A search over the shear strain between [100] and [010] for a target minimum direct gap of AlGa4In3P8 (Pm)

Calculations with LDA in SIESTA 5.4.2 are used to find a shear strain between [100] and [010] for AlGa4In3P8 (Pm). At that setting, the minimum direct gap should equal 0.812 eV within 0.007 eV. Before these calculations, all structures were relaxed with r2SCAN. The choice of setting is limited. A run can be made at 0, +2.25, +4.5 and +6.75 % only.

We begin at 0 %. The result is 0.958 eV. The value from the first run is too high. That run used the outermost setting, so nothing lies further in that direction. We therefore turn to +4.5 %, and obtain 0.878 eV. On a linear estimate, the target lies at about +8.2 %. The nearest setting we can use is +6.75 %. There the value is 0.816 eV. This lies within the tolerance of the target, so the search ends.

All runs are collected in the following table. They appear in the order of calculation.

| strain (%) | minimum direct gap (eV) |
|---|---|
| 0 | 0.958 |
| 4.5 | 0.878 |
| 6.75 | 0.816 |